# Searching crystals that contain bismuth for a target maximum zone-centre phonon frequency without LO shift

The task is to find, among 17 crystals that contain bismuth, a crystal whose maximum zone-centre phonon frequency without LO shift is 680 cm⁻¹ within 20 cm⁻¹. Calculations with SevenNet-l3i5+D3(BJ) in SevenNet 0.13.0 treat one candidate after another. The candidates and their volumes per atom, as found in earlier calculations, are these:

```json
[
  {"candidate": "NaSn2BiO6 (P4/mmm)", "volume per atom (Å³)": 13.27},
  {"candidate": "InBiTeSe2 (R3m)", "volume per atom (Å³)": 27.75},
  {"candidate": "BiSbO4 (Cmmm)", "volume per atom (Å³)": 14.31},
  {"candidate": "BiSbTeSe2 (R-3m)", "volume per atom (Å³)": 28.94},
  {"candidate": "Li2BiCl5 (I4/m)", "volume per atom (Å³)": 23.91},
  {"candidate": "BiSb3Te4Se2 (Pm)", "volume per atom (Å³)": 29.87},
  {"candidate": "GeSnBi4Te8 (Cm)", "volume per atom (Å³)": 32.33},
  {"candidate": "AlInBi2 (P-4m2)", "volume per atom (Å³)": 35.55},
  {"candidate": "Bi2Sb4Te8Se (Cm)", "volume per atom (Å³)": 31.58},
  {"candidate": "Na2NbBiO6 (R3)", "volume per atom (Å³)": 12.68},
  {"candidate": "InBiPCl (R3m)", "volume per atom (Å³)": 27.10},
  {"candidate": "LiBiCl4 (C2/m)", "volume per atom (Å³)": 25.52},
  {"candidate": "MnBi2Te2Se2 (R-3m)", "volume per atom (Å³)": 28.00},
  {"candidate": "Bi8Se9 (R-3m)", "volume per atom (Å³)": 28.90},
  {"candidate": "ScAl2BiO6 (I-42m)", "volume per atom (Å³)": 10.01},
  {"candidate": "BiSbTeSe2 (R3m)", "volume per atom (Å³)": 28.76},
  {"candidate": "Bi2Te3 (R-3m)", "volume per atom (Å³)": 33.55}
]
```

The choice of candidate follows a pattern seen earlier for crystals that contain bismuth. Where the volume per atom is larger, the maximum zone-centre phonon frequency without LO shift is mostly lower.

First comes Bi8Se9, whose maximum zone-centre phonon frequency without LO shift is 172 cm⁻¹.

The last value is too low. A smaller volume per atom points to Na2NbBiO6, at 12.68 Å³, which gives 777 cm⁻¹.

Based on a straight line through the last two values, the target lies at a volume per atom of approximately 15.28 Å³. The closest candidate not yet calculated is BiSbO4, at 14.31 Å³, and its result is 688 cm⁻¹.

This result lies within the tolerance, which identifies the crystal being searched for.